## Selecting by maximum zone-centre phonon frequency without LO shift among crystals that contain lithium

Among 13 crystals that contain lithium, I wanted to find one with a maximum zone-centre phonon frequency without LO shift of 587.6 cm⁻¹, allowing 20.0 cm⁻¹. Rather than calculating all of them, I computed the maximum zone-centre phonon frequency without LO shift with PBE in VASP for one candidate after another. Earlier calculations provide the mean nearest-neighbour distance of every candidate, and I collect them here.

```
candidate                  mean nearest-neighbour distance (Å)
Li8Te3O (Pm-3m)                                          2.426
LiCd (Fd-3m)                                             2.919
LiScBi2O7 (C2)                                           2.037
LiMgAl (half-Heusler)                                    2.726
LiTaO3 (cubic perovskite)                                2.145
Li2TaPO6 (P4/m)                                          1.887
LiMg2Pt (Heusler)                                        2.782
BaLi2 (P6/mmm)                                           3.317
LiAu (CsCl type)                                         2.701
CsLiWO4 (I-4)                                            2.023
LiHF2 (R-3m)                                             1.373
NaLi7O4 (P-43m)                                          2.039
LiI (NiAs type)                                          3.004
```

In earlier results for crystals that contain lithium, the mean nearest-neighbour distance and the maximum zone-centre phonon frequency without LO shift have mostly moved in opposite directions, a larger mean nearest-neighbour distance going with a lower maximum zone-centre phonon frequency without LO shift. I follow this trend in picking the next candidate.

A first calculation, for CsLiWO4, gives 936.8 cm⁻¹.

The result is above the target. Moving to a larger mean nearest-neighbour distance, I took Li8Te3O, at 2.426 Å, which gives 477.4 cm⁻¹.

A linear estimate from the last two results places the target near a mean nearest-neighbour distance of 2.329 Å. The closest remaining candidate is LiTaO3 (2.145 Å), which gives 588.6 cm⁻¹.

I stop here, since this crystal meets the target of 587.6 cm⁻¹.